### Adjustment of biaxial strain in the (11-20) plane for a prescribed mean nearest-neighbour distance of Zn3Hg5SeS7 (P3m1)

The biaxial strain in the (11-20) plane at which the mean nearest-neighbour distance of Zn3Hg5SeS7 (P3m1) comes to 2.4901 Å, within 0.0007 Å, is sought. Calculations were performed with PBE in SIESTA 5.4.2. No settings other than -1.5, -1, -0.5 and 0 % were considered in the calculations.

At 0 %, the first run yields 2.4991 Å.

The next run used −1 %, which gave 2.4902 Å. This setting was chosen on the side indicated by physics, since stretching a crystal usually moves its atoms apart and the preceding value was too high. This value lies within the tolerance, so the search was concluded after two runs.